The aim here is to find the biaxial strain in the (001) plane that gives Cu2Ag3Au3 (P-4m2) an in-plane stress of 1.5 GPa, within 0.3 GPa. All runs use EAM, in LAMMPS 22 Jul 2025. Runs are available only at -3, -1.5, +1.5 and +3 %.

The first setting is -3 %. It gives -4.2 GPa. So far the value is too low. It is known that more stretching needs more tensile stress. The search therefore moves to -1.5 %, which gives -1.9 GPa.

A linear estimate from the last two runs puts the target near +0.7 %. The closest available setting is +1.5 %, which gives 1.4 GPa. This lies close enough to the target of 1.5 GPa. The search stops after three runs.